We search among 12 crystals that contain tin for a crystal with a minimum direct gap of 1.028 eV, within 0.200 eV. We calculate the minimum direct gap for one candidate at a time with mBJ in VASP. The crystal structures come from a prior relaxation with PBE. The following table gives the known mean atomic mass of each candidate.

```
candidate	structure	mean atomic mass (u)
HfSn3S8	R-3m	65.9
HfSi2SnO8	Pmmm	40.1
Si3Ge4Sn	Amm2	61.7
Si3Sn	P3	50.7
NaLaSn2O6	I-42m	49.5
SrTi2SnO6	I-42m	39.8
GeSnTe2	R-3m	111.6
Si2SnCO8	C2	26.2
CdSnO3	Cm	55.8
ZrHfNi2Sn2	R3m	104.1
SnPbF4	P2_1	67.0
Mg2GeSnN4	Pc	37.0
```

The choice of candidates follows a trend seen in earlier results for crystals that contain tin. In these, a higher mean atomic mass usually comes with a smaller minimum direct gap.

The search begins with Mg2GeSnN4, which yields 2.954 eV. A higher mean atomic mass should lower the result, so we calculate SnPbF4, with 67.0 u, and find 4.740 eV. The rule of thumb fails for SnPbF4, whose result lies further from the target. The mean atomic mass alone thus does not determine the result, and we continue. To bring the value down, we move to GeSnTe2, which has a higher mean atomic mass (111.6 u). Its result is 0.436 eV. From a straight line through the two most recent results, the target corresponds to a mean atomic mass of about 105.5 u. The closest remaining crystal is ZrHfNi2Sn2 (104.1 u), with a result of 0.941 eV. This crystal is therefore the one we look for, and the search ends.